This search looks for the share of B replaced by Ga at which the lattice parameter b of CsBSe3 (P2_1/c) equals 13.2275 Å, to within 0.0100 Å. All runs are done with PBE in SIESTA. A run can be set up at 0, 25, 50, 75 and 100 %, but not at any other setting.

Starting at 100 %, the calculation gives 13.2543 Å. The result of the first run, taken at an end of the available settings, is too high. This leaves the settings on one side only. With 50 %, the calculation gives 13.1836 Å. Drawing a straight line through the last two results puts the target near 81 %. The next run is at 75 %, the nearest setting available, and gives 13.2275 Å. This is within the tolerance, and the search ends after three runs.